Candidates: 11 crystals that contain lithium. Target band gap: 2.639 eV, within 0.200 eV. Method: HSE06@PBE in GPAW 26.7.0, one candidate at a time. The structures were relaxed beforehand with r2SCAN. Below, each candidate appears with its known mean atomic mass.

| candidate | mean atomic mass (u) |
|---|---|
| LiAuH2S2 (Pm) | 45 |
| NaLiY2S4 (Cm) | 42 |
| LiInSe2 (Pna2_1) | 70 |
| LiNbO2 (P6_3/mmc) | 33 |
| Li9Bi2Sb (Immm) | 50 |
| Li2CdSnS4 (Pmn2_1) | 47 |
| LiTaO3 (Pnma) | 47 |
| LiAlO2 (I4_1/amd) | 16 |
| Li4AlGa3O8 (P1) | 24 |
| Na3LiNb4O12 (C2) | 32 |
| Li3Bi (Fm-3m) | 57 |

The choice is guided by earlier results for crystals that contain lithium. There, a higher mean atomic mass usually means a smaller band gap.

First up: Li4AlGa3O8, with a calculated band gap of 5.455 eV. The result exceeds the target. So the search moves to a higher mean atomic mass, picking NaLiY2S4 (42 u). The result is 2.809 eV. The result matches 2.639 eV. This crystal is the answer.